**Reaching a set mean nearest-neighbour distance in CuO (P4_2/mmc) by adjusting the biaxial strain in the (001) plane**

At which biaxial strain in the (001) plane does the mean nearest-neighbour distance of CuO (P4_2/mmc) come to 1.9225 Å, within 0.0006 Å? Calculations with PET-OMAD-S in UPET 0.3.1 answer this. Results are available for -1.5, -0.75, 0, +0.75 and +1.5 %, and nowhere in between.

A first calculation at 0 % yields 1.9278 Å.
So far the result is too high, and stretching a crystal usually moves its atoms apart. This points to -1.5 % as the next setting. It gives 1.9223 Å.
Since this lies within the tolerance of the target, no further runs are needed.